Finding the biaxial strain in the (0001) plane at which AlGaO3 (R3m) reaches a chosen mean nearest-neighbour distance

This part asks at which biaxial strain in the (0001) plane the mean nearest-neighbour distance of AlGaO3 (R3m) comes to 1.8621 Å, with a tolerance of 0.0010 Å. To answer this, calculations were run with PBE+D3(BJ) in CP2K. Calculations can only be carried out at the following settings: -1, -0.5, 0, +0.5 and +1 %.

The value at 0 %, the first setting tried, is 1.8663 Å. The current result is too high. From physics it is known that stretching a crystal usually moves its atoms apart. Following this, the next run used -0.5 % and gave 1.8618 Å. This meets the target of 1.8621 Å within the tolerance, and the search ends.